We screen 11 sheets that contain tellurium for an in-plane Young's modulus of 40.01 N/m, within 2.00 N/m, calculating one candidate after another with PET-OMAD-S in UPET.

The mean nearest-neighbour distance of each candidate is known from earlier calculations:

\begin{tabular}{lr}
\hline
candidate & mean nearest-neighbour distance (Å) \\
\hline
BiSbTe3 & 3.0389 \\
Ga2TeSe2 & 2.6080 \\
In2TeSe & 2.7340 \\
W2MoTe3S3 & 2.5081 \\
Al2TeSe & 2.5486 \\
Sc2GeTe4 & 2.8246 \\
Ga6Te2SeS3 & 2.4383 \\
BiSbTe2Se & 2.9963 \\
GeSb2Te4 & 2.9506 \\
WMoTe4 & 2.7155 \\
Ga2TeSe & 2.4985 \\
\hline
\end{tabular}

Among sheets that contain tellurium, a larger mean nearest-neighbour distance has mostly gone with a lower in-plane Young's modulus in earlier results. The search uses this as a guide. First, Sc2GeTe4 is calculated: 74.96 N/m. The result is too high. Next is BiSbTe3, whose mean nearest-neighbour distance is larger (3.0389 Å), giving 39.74 N/m. The result is within tolerance, and the search ends with this crystal after two runs.